## A search of crystals that contain tin for a prescribed effective hole mass

The question considered here is which of 13 crystals that contain tin has an effective hole mass of 1.76 mₑ, within 0.06 mₑ. The effective hole mass is calculated for one candidate at a time with r2SCAN in the unnamed code. For each of the candidates, the band gap is already known from previous calculations and is shown below.

| candidate | band gap (eV) |
|---|---|
| NaSnP (P6_3mc) | 0.9 |
| Ti2GeSnO8 (Pmmm) | 1.9 |
| Al2SnO4 (Ama2) | 4.1 |
| MgSnPb2Te4 (P2/m) | 0.3 |
| SiGe2SnO8 (Cmm2) | 2.7 |
| GeSn3S8 (C2) | 2.5 |
| SrAl2SnO6 (I-42m) | 1.5 |
| BeAu2SnS4 (I-4) | 0.3 |
| Ge3SnSe8 (C2) | 1.9 |
| Sc2SnTe (I-42d) | 0.6 |
| Sn9Pb3O16 (C222) | 0.5 |
| Cs2RbSn3I9 (P-3m1) | 0.4 |
| SnSiO4 (Cmmm) | 3.0 |

Among crystals that contain tin, a larger band gap has generally gone together with a larger effective hole mass in earlier results, and the search makes use of this. Starting with Ti2GeSnO8, one obtains an effective hole mass of 1.65 mₑ. As the result falls short of the target, the next candidate should have a larger band gap. GeSn3S8, with 2.5 eV, gives 0.74 mₑ. This runs counter to the guiding tendency: GeSn3S8 is further from the target than before. The band gap accounts for the result only in part, and the search continues. Being too low, this result points to a crystal with a larger band gap. The choice falls on Al2SnO4 (4.1 eV), which yields 1.72 mₑ. This value agrees with the target of 1.76 mₑ within the tolerance, so this crystal is the one sought.